We want to find the share of Sn replaced by Ga at which GeSn3 (P2/m) has a lattice parameter c of 7.70 Å, give or take 0.01 Å. To get there, we run PET-OMAD-S in UPET. Keep in mind that the choices are 0, 4.17, 8.33 and 16.67 %. We can't do a run at any other setting.

The first run, at 16.67 %, gives 7.65 Å. Here the first run already used the outermost setting and landed too low. With only one side left to try, we take 8.33 %, and the result is 7.70 Å. So we're within the tolerance, and that ends the search.